Among 12 crystals that contain carbon, I look for a maximum zone-centre phonon frequency without LO shift of 849 cm⁻¹ within 20 cm⁻¹. Each candidate is calculated in turn with PBEsol in the unnamed code.

For each candidate, earlier calculations provide the mean nearest-neighbour distance, which I list below.

| candidate | structure | mean nearest-neighbour distance (Å) |
|---|---|---|
| TiSiC2 | P6_3mc | 1.91 |
| Al4C3 | R-3m | 1.97 |
| NbW2CN2 | P3m1 | 2.17 |
| ZrNbMoC2 | R3m | 2.18 |
| NbBC2 | P6_3mc | 1.76 |
| Mo3SiC2 | P6_3/mmc | 2.20 |
| SiCO4 | P2 | 1.44 |
| SiC | zinc blende | 1.89 |
| Ti4AlInC2 | P-6m2 | 2.31 |
| HfTaNb2C4 | P4/mmm | 2.24 |
| CuCSN | R3m | 1.47 |
| TiNb2WC4 | P3m1 | 2.08 |

I guide the selection by a trend seen in earlier results for crystals that contain carbon: a larger mean nearest-neighbour distance mostly comes with a lower maximum zone-centre phonon frequency without LO shift.

I begin with SiC and find a maximum zone-centre phonon frequency without LO shift of 786 cm⁻¹. The result falls short of the target. I therefore choose NbBC2, whose mean nearest-neighbour distance is smaller at 1.76 Å, and obtain 847 cm⁻¹. This crystal matches the target of 849 cm⁻¹ within the tolerance, so it is the one I was looking for. The search took two runs.